**Search among crystals of space group F-43m that contain cobalt for a target density**

The density of 12 crystals of space group F-43m that contain cobalt is calculated one by one with SevenNet-0 in SevenNet until one comes to 10.94 g/cm³ within 0.20 g/cm³.

For every candidate the mean atomic mass is available beforehand:

\begin{tabular}{lr}
\hline
candidate & mean atomic mass (u) \\
\hline
TaNbCo4 & 84.9 \\
VMnAlCo & 47.9 \\
NbCo4W & 85.4 \\
CrFeCoGe & 59.9 \\
AlCoAgRu & 73.7 \\
VFeCoSi & 48.5 \\
FeCoNi2 & 58.0 \\
ScHfCo4 & 76.5 \\
ZrMnAlCo & 58.0 \\
TiNbCo4 & 62.8 \\
Mn2AlCo & 48.9 \\
ScZrCo4 & 62.0 \\
\hline
\end{tabular}

Among crystals of space group F-43m that contain cobalt, a higher mean atomic mass has mostly gone with a higher density in earlier results. The choice of the next candidate relies on this, within crystals of space group F-43m that contain cobalt only. ZrMnAlCo comes first and gives 6.72 g/cm³. Too low: the search moves to a higher mean atomic mass, choosing NbCo4W (85.4 u). The result is 11.38 g/cm³. Drawing a straight line through the last two results gives a mean atomic mass near 82.8 u. TaNbCo4, with 84.9 u, is the closest left and gives 11.05 g/cm³. This crystal is the one that was looked for. No further candidates are checked.